To find the strain along [010] under uniaxial stress that brings the density of ZrHf2TiS8 (P2/m) to 4.88 g/cm³ (within 0.01 g/cm³), I ran a series of PBE+D3(BJ) calculations in VASP 6.6.1. Runs are only possible at 0, +1.5, +3 and +4.5 %, so I'll stick to those.

I started at +1.5 % and got 4.97 g/cm³. At this point the value is too high. Since stretching a crystal usually lowers its density, I moved to +3 %, which gave 4.92 g/cm³.

From a linear estimate on the last two runs, the target should be at about +4.2 %. I went with +4.5 %, the nearest option, and it gives 4.88 g/cm³. That falls inside the tolerance, and the search took three runs in total.